## A screen of films that contain cadmium for a chosen ionisation energy

The aim was to identify which of 13 films that contain cadmium had an ionisation energy of 5.571 eV within 0.050 eV. Candidates were calculated one after the other with PBEsol in GPAW.

Prior calculations supplied the band gap for the candidates, which is tabulated as follows.

```
candidate        crystal structure                    film  band gap (eV)
CdSe(110)                        –  9 Å, Se at the surface          1.357
CdSnP2(11-20)                  R3m                   8.3 Å          0.558
Cd2Pb3Te5(100)                C2/m                  19.2 Å          0.407
RbYCdAs2(010)               Cmc2_1                  15.0 Å          0.379
MgCdTe2(11-20)                P3m1                   4.6 Å          2.613
CdGeP2(110)                  I-42d                   4.0 Å          1.234
CdAs(010)                     Pbca                   3.9 Å          0.831
CdTe(110)              zinc blende                   9.2 Å          1.444
Cd3TeSe2(11-20)               P3m1                   4.4 Å          1.898
MgZnCdO3(11-20)               P3m1                   7.7 Å          0.936
CaCdGeP2(11-20)             P6_3mc                   4.0 Å          0.545
CdHg2Te3(010)                 Imm2                  20.7 Å          0.372
MgCd2HgSe4(010)                 Cm                   6.4 Å          1.516
```

For films that contain cadmium, earlier results indicated that the ionisation energy was mostly higher when the band gap was larger. The choice of candidates followed this trend. The first candidate was Cd2Pb3Te5(100), with a calculated ionisation energy of 4.878 eV. The value lay below the target, and the search moved to a larger band gap. The candidate MgZnCdO3(11-20), with a band gap of 0.936 eV, gave 5.227 eV. A straight line through the last two results placed the target at a band gap of about 1.457 eV. Of the remaining candidates, CdTe(110) came closest, with 1.444 eV, and gave 5.277 eV. The result fell short of the target, so a candidate with a larger band gap was calculated next. For Cd3TeSe2(11-20), with 1.898 eV, the result was 5.604 eV. The result met the target of 5.571 eV within the tolerance, and this crystal was taken as the one sought.